## Tuning the strain normal to the plane of Sr2Mn2O5 (Pbam) through the biaxial strain in the (010) plane

We determine, through calculations with r2SCAN in VASP, the biaxial strain in the (010) plane at which the strain normal to the plane of Sr2Mn2O5 (Pbam) equals 1.39 % within 0.10 %. Because the runs could be performed only at -1.5, -0.75, +0.75 and +1.5 %, the search for the wanted value is restricted to these settings.

Starting at +1.5 %, the calculation returns −1.29 %. The value so far was too low. Because a crystal that is stretched in a plane usually gets thinner across it, the next run used −0.75 %, which gave 0.63 %.

A linear estimate from the last two runs points to about −1.64 %, so we run at −1.5 %, the closest available setting, and obtain 1.37 %. The value is therefore acceptable, and the search concludes after three runs in total.